### Screening crystals of three elements by Debye temperature

Among 13 crystals of three elements, which one has a Debye temperature of 283.7 K (within 20.0 K)? We compute candidates singly with SevenNet-l3i5+D3(BJ) in SevenNet. The table below lists the volume per atom for each candidate, taken from earlier calculations.

| candidate | volume per atom (Å³) |
|---|---|
| YPtSb (half-Heusler) | 23.379 |
| In3As2P (C2) | 27.583 |
| Y3AlO6 (R3) | 12.729 |
| AgInTe2 (I-42d) | 33.429 |
| Ga2SiO5 (Pnnm) | 11.864 |
| TiSnO3 (P4mm) | 13.320 |
| Sr4Sb2O (I4/mmm) | 29.836 |
| Al2GaBi3 (Imm2) | 32.415 |
| HfGeO4 (P2/c) | 12.242 |
| LuScO3 (R-3c) | 13.092 |
| ScAuO2 (R-3m) | 13.895 |
| Na3ZrF8 (Cmcm) | 15.643 |
| Mg4ZnO5 (R-3m) | 9.437 |

Earlier results for crystals of three elements show that those with a larger volume per atom mostly have a lower Debye temperature. We use this to guide the choice.

The first candidate is Mg4ZnO5, and its Debye temperature comes out as 737.1 K.

That is too high, so we take a crystal with a larger volume per atom: AgInTe2, with 33.429 Å³. It gives 132.6 K.

A straight line through the last two results places the target at a volume per atom of about 27.432 Å³. Among the remaining candidates, In3As2P comes nearest, with 27.583 Å³, and gives 240.6 K.

A linear estimate from the last two results suggests a volume per atom of roughly 25.250 Å³. The closest remaining candidate is YPtSb (23.379 Å³), which yields 239.6 K.

The rule of thumb fails for YPtSb: its result moves away from the target. The volume per atom is not all that counts, and the search continues. We need a smaller volume per atom and take Na3ZrF8, with 15.643 Å³. It returns 296.7 K.

This meets the target 283.7 K, so this crystal is the one we look for. The search ends after five runs.